I looked for a crystal among 10 crystals that contain strontium whose transverse speed of sound is 3.08 km/s, allowing 0.04 km/s either way, using PBEsol in the unnamed code on one candidate at a time. Earlier calculations give the following mean nearest-neighbour distance for the candidates:

\begin{tabular}{lrr}
\hline
candidate & structure & mean nearest-neighbour distance (Å) \\
\hline
BaSrCd4P4 & C2/m & 2.722 \\
SrGeO3 & cubic perovskite & 2.059 \\
SrAl2 & cubic Laves & 3.062 \\
SrZnSn2O6 & R3 & 2.085 \\
Sr2AlO4 & I4/mmm & 2.075 \\
BaSrO2 & P-3m1 & 2.621 \\
BaSr2O3 & Cmcm & 2.536 \\
BaSrCa2Sb2O & Imm2 & 2.772 \\
SrCd2O3 & Immm & 2.273 \\
Ba2SrS3 & Immm & 3.069 \\
\hline
\end{tabular}

Among crystals that contain strontium, a larger mean nearest-neighbour distance has mostly gone with a lower transverse speed of sound in earlier results, so I let that guide which candidate to try. For BaSrCa2Sb2O, the first candidate, I get 2.31 km/s. That is too low, so I take a crystal with a smaller mean nearest-neighbour distance: SrCd2O3, with 2.273 Å. It gives 2.37 km/s. The result is too low. Next is SrGeO3, whose mean nearest-neighbour distance is smaller at 2.059 Å, and it gives 4.52 km/s. Drawing a straight line through the two most recent results, the target corresponds to a mean nearest-neighbour distance of roughly 2.202 Å. Of the candidates left, SrZnSn2O6 (2.085 Å) is nearest, and its result is 2.65 km/s. To bring the value up I go to a smaller mean nearest-neighbour distance: Sr2AlO4 at 2.075 Å gives 3.49 km/s. After five runs, I have not found a suitable crystal. The results and the search rule place the wanted mean nearest-neighbour distance between 2.075 Å and 2.085 Å, and no remaining candidate lies there. Sr2AlO4 came closest, with 3.49 km/s.